Among 13 manganese-doped crystals that contain sulfur, the aim is one with a change in volume per atom of -1.09 %, give or take 0.10 %. The change in volume per atom is calculated with PBEsol in VASP for one candidate after another. Previous calculations supply the distance to the site's neighbours for all of the candidates, collected here.

| candidate | crystal structure | defect | mean distance to neighbours (Å) |
|---|---|---|---|
| Cd2HgSeS2 | P3m1 | Mn-doped, cell of 24 atoms | 2.4277 |
| AlTlS2 | P6_3/mmc | Mn-doped, cell of 32 atoms | 2.4088 |
| ZnCo2S4 | spinel | Mn-doped, cell of 28 atoms | 2.2813 |
| Cu2ZnSnS4 | I-42m | Mn-doped, cell of 32 atoms | 2.3414 |
| Ga3SbS4 | I4/mmm | Mn-doped, cell of 32 atoms | 2.5011 |
| CdS | rock salt | Mn-doped, cell of 32 atoms | 2.5903 |
| Ni3S4 | Fd-3m | Mn-doped, cell of 28 atoms | 2.0846 |
| Cd5SeS4 | Cm | Mn-doped, cell of 30 atoms | 2.4307 |
| MgS | NiAs type | Mn-doped, cell of 36 atoms | 2.5774 |
| CuCSN | R3m | Mn-doped, cell of 32 atoms | 1.8838 |
| Co9S8 | Fm-3m | Mn-doped, cell of 34 atoms | 2.2462 |
| Na3AuS2 | R-3c | Mn-doped, cell of 24 atoms | 2.1946 |
| TlNi2S2 | I4/mmm | Mn-doped, cell of 25 atoms | 2.1814 |

Earlier results for manganese-doped crystals that contain sulfur show that those with a larger distance to the site's neighbours mostly have a smaller change in volume per atom, which helps guide the choice. To begin, Mn-doped Ga3SbS4 is calculated. Its change in volume per atom is -3.17 %. To bring the value up, a crystal with a smaller distance to the site's neighbours is chosen: Mn-doped TlNi2S2, at 2.1814 Å. It gives 0.48 %. A straight line through the last two results puts the target at a distance to the site's neighbours of about 2.3189 Å. Of the candidates left, Mn-doped Cu2ZnSnS4 comes nearest (2.3414 Å), and it gives 1.63 %. That result for Mn-doped Cu2ZnSnS4 does not fit the rule of thumb, showing that more than distance to the site's neighbours is at play. More candidates remain to be tried. Since the value is above the target, Mn-doped Cd5SeS4 follows, its distance to the site's neighbours of 2.4307 Å being larger. It returns -1.19 %. This is the crystal the search was looking for, found after four runs.